**Search over biaxial strain in the (0001) plane for a chosen mean nearest-neighbour distance of MgZnO2 (R3m)**

For MgZnO2 (R3m), the biaxial strain in the (0001) plane is sought at which the mean nearest-neighbour distance comes to 1.9514 Å (within 0.0020 Å). Calculations with PBEsol in VASP were used for this. Apart from -2.4, -1.2, 0, +1.2 and +2.4 %, no settings are accessible to the runs.

The initial run was done at 0 % and yields 1.9695 Å. The value so far is too high. Since stretching a crystal usually moves its atoms apart, the next run uses -2.4 %, which gives 1.9509 Å. The target of 1.9514 Å is thus met within tolerance, and the search stops here.